The thickness of a film with (110) faces at which the surface energy of GaAlSb2 (I-42d) reaches 0.473 J/m², within 0.006 J/m², was sought by calculations at the HSE06 level with VASP. Calculations can be performed only at the following settings: 4.3, 8.7, 13 and 17.4 Å.

At 17.4 Å, a value of 0.584 J/m² was obtained in the first run. A value above the target was obtained in the first run, which used a setting at one end of the range. The search is therefore continued on the one remaining side, with 8.7 Å. The result is 0.574 J/m². Although the change was in the right direction, it was insufficient. A run at 4.3 Å, further on, yielded 0.472 J/m². The tolerance is met, and the search is concluded with three runs in total.